**Finding the biaxial strain in the (0001) plane that gives Hf3V2Se10 (P-3m1) a target strain normal to the plane**

At which biaxial strain in the (0001) plane does the strain normal to the plane of Hf3V2Se10 (P-3m1) come to 1.74 %, within 0.20 %? Calculations with PBE+D3(BJ) in VASP answer the question. Runs exist only at the following settings: -3, -1.5, +1.5 and +3 %.

The search begins at +3 %, which gives -1.39 %. Because the value is too low and a crystal that is stretched in a plane usually gets thinner across it, the search chooses +1.5 % next. That run returns -0.67 %. A straight line through the two latest runs hits the target at roughly -3.5 %. At -3 %, the nearest available setting, the result is 1.81 %. With this result inside the tolerance, the search is complete.

The following table records all runs from this section in the order they ran.

| strain (%) | normal strain (%) |
|---|---|
| 3 | -1.39 |
| 1.5 | -0.67 |
| -3 | 1.81 |